The task: find the strain along [1-100] under uniaxial stress that gives AlInAs2 (R3m) a volume per atom of 25.572 Å³, within 0.030 Å³. We use PBEsol in the unnamed code. The available runs use -1.5, 0, +1.5 and +3 %, and nothing lies in between.

We start at 0 % and obtain 25.383 Å³. At this point the value is too low. The next run uses +1.5 %, because stretching a crystal usually gives it more volume, and it gives 25.560 Å³. This meets the target of 25.572 Å³ within the tolerance, after two runs in total.